**Locating the biaxial strain in the (0001) plane at which La5YO9 (R3) attains a given minimum direct gap**

This section reports on a search for the biaxial strain in the (0001) plane at which La5YO9 (R3) attains a minimum direct gap of 5.61 eV, with a tolerance of 0.01 eV. All runs use HSE06@PBE in GPAW. Before the present calculations, PBE had been used to relax the crystal structures. The available settings are limited to 0, +1.2, +2.4 and +3.6 %, and calculations at intermediate values are not possible.

The initial run was made at 0 % and produced 5.78 eV. The first run used the setting at one end of the range, and its value came out too high. That leaves only the settings on one side, so +1.2 % is tried next. It gives 5.71 eV. A straight line through the last two runs reaches the target at about +2.9 %. The nearest available setting is +2.4 %, which gave 5.61 eV. The result is within the tolerance, so no further runs are required.